# Tuning the transverse strain of V3Pb (Pm-3n) by strain along [111] under uniaxial stress

Question: at which strain along [111] under uniaxial stress does the transverse strain of V3Pb (Pm-3n) reach 0.70 %, within 0.07 %? Calculations with SevenNet-0 in SevenNet are used to answer it. Only the following settings can be checked: -1.6, -0.8, +0.8 and +1.6 %.

Run 1 was made at +0.8 % and gave −0.34 %. At this stage the value is too low. Given that a crystal that is stretched in one direction usually shrinks across it, −1.6 % is the setting to try. It returns 0.69 %. That is within tolerance of the target, so the search stops here.